The question is at which pressure the width of the top valence band of BeS (zinc blende) reaches 3.53 eV, within 0.02 eV. I answered it with PBEsol calculations in the unnamed plane-wave code. The only settings I can do runs at are -2, -1, 0, 0.9, 2.1, 4.5, 9, 15, 22.5 and 30 GPa.

First I tried 9 GPa. That gives 3.85 eV. This is above the target, but one run isn't enough to know where to go, so the second run was at 0.9 GPa, giving 3.49 eV. From a linear estimate on the last two runs, the target should be at about 1.80 GPa. I went with 2.1 GPa, the nearest option, and it gives 3.54 eV. That falls inside the tolerance, and the search took three runs in total.